Using VASP with PBEsol, I went through 8 crystals of space group R32 that contain sulfur one at a time to find one with a maximum zone-centre phonon frequency without LO shift of 458.8 cm⁻¹, within 4.0 cm⁻¹. We already have the volume per atom for all candidates from earlier calculations:

| candidate | volume per atom (Å³) |
|---|---|
| Mg3S2 | 20.60 |
| LaYAl2S6 | 19.47 |
| Ni3S2 | 12.86 |
| AlGaS3 | 17.52 |
| V3S2 | 13.84 |
| Ag3SBr | 21.85 |
| GaInS3 | 19.92 |
| CdSnS3 | 21.99 |

Past results on crystals of space group R32 that contain sulfur point one way. A larger volume per atom usually comes with a lower maximum zone-centre phonon frequency without LO shift, and that helps decide what to try.

Starting with Ag3SBr, the calculated maximum zone-centre phonon frequency without LO shift is 290.8 cm⁻¹. The result is below the target, so the next candidate should have a smaller volume per atom. V3S2 has 13.84 Å³ and comes out at 457.9 cm⁻¹. That matches the target of 458.8 cm⁻¹, and the search is done after two runs.